Calculations with PBEsol, performed in VASP, are used to locate the biaxial strain in the (0001) plane at which TiWSiC (R3m) has a volume per atom of 12.866 Å³, within 0.030 Å³. Calculations are available only at the following settings: -2.4, -1.2, 0, +1.2 and +2.4 %.

A first calculation at 0 % yields 12.818 Å³.

It is well established that stretching a crystal usually gives it more volume. As the current result was too low, the setting +1.2 % was the sensible next choice, and it returned 12.952 Å³.

This search finds no suitable setting. The results for the neighbouring settings 0 % and +1.2 % enclose 12.866 Å³, though neither comes within the tolerance. The nearer result belongs to 0 %, at 12.818 Å³, and a linear interpolation between the pair meets the target at about +0.4 %.